At which biaxial strain in its plane does the mean nearest-neighbour distance of CdSnTeSe (single layer) reach 2.804 Å, within 0.001 Å? Calculations with PET-OMat-S in UPET answer this. Calculations are available only at the following settings: -1, 0, +1 and +2 %.

The first run, at 0 %, gives 2.797 Å. The value so far is too low. Since stretching a crystal usually moves its atoms apart, the next run moves to +1 %, which gives 2.804 Å. That falls within the tolerance, which ends the search. It took two runs in total.